# Selecting a crystal from films that contain nitrogen by its ionisation energy

The task is to find, among 8 films that contain nitrogen, a crystal with an ionisation energy of 5.36 eV to within 0.06 eV. Each candidate is calculated in turn with PBE+D3 in SIESTA 5.4.2. The calculations start from structures that had already been relaxed with PBE.

The table below gives the band gap of each candidate, taken from earlier calculations.

```
candidate       crystal structure    film  band gap (eV)
GaN(10-10)               wurtzite  11.2 Å          1.521
AlCuNCl(11-20)               P3m1   9.7 Å          1.443
Si3N4(0001)                P6_3/m   4.4 Å          1.158
NaGeN(11-20)               P6_3mc   6.2 Å          0.864
GaAlN2(010)                    Cm   6.3 Å          2.269
Al2InN3(11-20)               P3m1   8.1 Å          1.091
Mg2SiSnN4(100)                I-4   4.7 Å          0.737
ZnGeN2(100)                Pna2_1  11.0 Å          1.112
```

For films that contain nitrogen, earlier results indicate that the ionisation energy is mostly higher where the band gap is larger, and the search made use of this.

The first calculation, for GaAlN2(010), yields 5.77 eV. This is too high, so a crystal with a smaller band gap comes next: GaN(10-10), whose band gap is 1.521 eV. It gives 5.54 eV. Following a linear estimate of about 0.936 eV for the band gap, we choose NaGeN(11-20), the closest remaining candidate at 0.864 eV, and obtain 2.99 eV. A straight line through the last two results puts the target at a band gap of about 1.475 eV. Of the remaining candidates, AlCuNCl(11-20) comes closest (1.443 eV), and it gives 5.05 eV. Taken together, the results so far and the rule that guided the search place the wanted crystal at a band gap between 1.443 eV and 1.521 eV, yet none of the candidates still untried falls in that interval. The closest result came from GaN(10-10), at 5.54 eV, and the search ends here after four runs.